For NaAlSi (P4/nmm), the pressure is varied until the bulk modulus is 39.0 GPa within 1.0 GPa. Each run is a PET-OMAD-S calculation in UPET 0.3.1. Runs are possible only at 0, 2, 4 and 6 GPa.

First run at 2 GPa gives 48.0 GPa.
That is too high, and one run does not show which way to go, so a second run is made at 4 GPa. It gives 56.7 GPa.
Following a straight line through the last two runs, about -0.1 GPa should hit the target. At 0 GPa, the nearest setting available, the result is 38.5 GPa.
The search ends with this run, as the result lies within the tolerance.

Runs described so far, listed in the order made:

| pressure (GPa) | bulk modulus (GPa) |
|---|---|
| 2 | 48.0 |
| 4 | 56.7 |
| 0 | 38.5 |